Calculations with PBE in VASP, made one candidate at a time, are used to find which of 9 crystals that contain molybdenum reaches a density of 4.668 g/cm³, within 0.300 g/cm³. The table below gives the mean atomic mass, already known, for each of the candidates.

```json
[
  {"candidate": "Cu2Mo (P2_1/m)", "mean atomic mass (u)": 74},
  {"candidate": "MoPb (CsCl type)", "mean atomic mass (u)": 152},
  {"candidate": "In3Mo3Te (P4/mmm)", "mean atomic mass (u)": 109},
  {"candidate": "TlMo (rock salt)", "mean atomic mass (u)": 150},
  {"candidate": "MoH3 (Im-3m)", "mean atomic mass (u)": 25},
  {"candidate": "Ru2Mo (P-3m1)", "mean atomic mass (u)": 99},
  {"candidate": "NdMo (P3m1)", "mean atomic mass (u)": 120},
  {"candidate": "Mo3P4 (P-43m)", "mean atomic mass (u)": 59},
  {"candidate": "MoP3 (ReO3 type)", "mean atomic mass (u)": 47}
]
```

Looking at earlier results for crystals that contain molybdenum, a higher mean atomic mass generally comes with a higher density. This trend, limited to crystals that contain molybdenum, shapes the search.

1. For MoP3, the first crystal calculated, the density is 3.026 g/cm³.
2. Too low, so we turn to a higher mean atomic mass, choosing Cu2Mo (74 u), which gives 9.005 g/cm³.
3. A straight line through the last two points suggests a mean atomic mass near 54 u. Of those left, Mo3P4 (59 u) comes closest, and yields 5.613 g/cm³.

That brings the search to a close, empty-handed. Both the rule used to pick candidates and the results in hand indicate that the crystal sought would have a mean atomic mass in the range from 47 u to 59 u. There is, though, no candidate yet to be tried within that range. Across all three runs, the nearest figure was 5.613 g/cm³, for Mo3P4.